Which of the crystals that contain copper has the wanted density

The task is to pick from 11 crystals that contain copper the one whose density is 8.29 g/cm³, to within 0.20 g/cm³. Each candidate in turn is calculated with PBEsol, using GPAW 26.7.0. The candidates and their known mean atomic mass are as follows.

```
candidate   structure  mean atomic mass (u)
Cu2AgRh          P3m1                    84
In2Cu3Ge         Amm2                    82
CuBr         P6_3/mmc                    72
AlCu6Ge          Pmm2                    60
CuAg3          I4/mmm                    97
Al4CuPt          I422                    61
MnCu2SnSe4      I-42m                    77
Na2CuAuO4        Amm2                    46
Cu7Rh           P-6m2                    68
Al2NiCu        P4/mmm                    44
LiCuSb         P6_3mc                    64
```

A guide for crystals that contain copper: when the mean atomic mass is higher, the density is mostly higher. Earlier results show this. Al4CuPt is tried first. Its density is 6.62 g/cm³. The value is too low. Next comes MnCu2SnSe4, whose mean atomic mass is higher, at 77 u. It gives 5.58 g/cm³. The result for MnCu2SnSe4 moved away from the target, against the rule of thumb. So mean atomic mass is not all that counts. The search goes on. Since the value is too low, the next candidate has a higher mean atomic mass. That is CuAg3, with 97 u. Its result is 10.41 g/cm³. A straight line through the last two results puts the target at a mean atomic mass of about 88 u. The closest remaining candidate is Cu2AgRh, at 84 u. It gives 10.42 g/cm³. The rule of thumb failed for Cu2AgRh. Its result is further from the target, so mean atomic mass is not the whole story. The search continues. We need to come down, so we choose In2Cu3Ge, whose mean atomic mass is lower, at 82 u. This gives 8.41 g/cm³. That matches the target of 8.29 g/cm³. The search ends here.